Using PET-OMat-S in UPET, we determined the biaxial strain in the (100) plane required for the mean nearest-neighbour distance of Sr3TiMoO7 (I4mm) to equal 2.146 Å within 0.001 Å. Runs are available at 0, +1, +2 and +3 % and at no other settings.

The first calculation, at 0 %, gave 2.137 Å. The next setting, +2 %, was selected on physical grounds: the value so far was too low, and stretching a crystal usually moves its atoms apart. This run gave 2.156 Å. A linear estimate based on the last two runs places the target near +0.9 %. We therefore calculated at +1 %, the closest available setting, and obtained 2.146 Å. The result is within the tolerance, and no further runs were needed. In total the search took three runs.